At which share of S replaced by Se does the band gap of TaCu3S4 (P-43m) reach 1.51 eV, within 0.02 eV? Calculations with LDA in GPAW can answer this. The structures themselves were not relaxed here. That was done before, with PBE. Runs were possible at a fixed set of settings only. These were 0, 25, 50, 75 and 100 %.

At 0 %, the calculation gives 1.83 eV.

The first run sat at one end of the range of settings, and its value was too high. That leaves only settings on one side. The next run uses 25 %. It gives 1.73 eV.

Fitting a straight line to the last two runs gives about 80 %. So the next run is at 75 %. It gives 1.55 eV.

This is closer, but not there yet. We push on to 100 % and get 1.51 eV.

That is within the tolerance, and the search ends.